# How the minimum direct gap of Si3GeO8 (Immm) depends on biaxial strain in the (001) plane

We want the biaxial strain in the (001) plane at which Si3GeO8 (Immm) has a minimum direct gap of 3.73 eV, give or take 0.02 eV. I used PBE in FLEUR MaX-R8.1 to find it. I took structures that had already been relaxed with PBEsol. Any run would have to use one of 0, +0.75, +1.5 and +2.25 %.

Starting at +2.25 %, I got 3.39 eV. Since the first run already used a setting at the end of the range, there was nowhere to go but back. Its value had been too low. I moved to +0.75 %. That run gives 3.72 eV. That is close enough to the target of 3.73 eV, and I stopped there.